**A target refractive index among crystals with the zinc-blende structure**

The question is which of 8 crystals with the zinc-blende structure has a refractive index of 2.6, to within 0.1. Candidates are calculated one after the other with LDA in Quantum ESPRESSO. The atomic positions and cell shapes had been optimised with PBEsol in advance. The table below lists the minimum direct gap for each candidate. These values come from earlier calculations.

| candidate | minimum direct gap (eV) |
|---|---|
| BP | 3.39 |
| BeO | 7.59 |
| AlN | 4.14 |
| BeS | 5.46 |
| MgS | 3.22 |
| AlP | 3.02 |
| GeC | 3.47 |
| GaP | 1.66 |

Earlier results for crystals with the zinc-blende structure show that the minimum direct gap and the refractive index mostly move in opposite directions. This trend guides the choice of candidates.

The search starts with GaP, which gives 3.3. The target lies below this value. The next crystal should have a larger minimum direct gap, and GeC, at 3.47 eV, is chosen. Its result is 2.8. Drawing a straight line through the two latest results gives a minimum direct gap of roughly 4.19 eV. Among those left, AlN lies nearest, at 4.14 eV. It yields 2.1. The search ends without a match. The results so far and the rule that guided the search put the minimum direct gap of the wanted crystal between 3.47 eV and 4.14 eV. None of the untried candidates falls in that range. The closest result was that of GeC, at 2.8.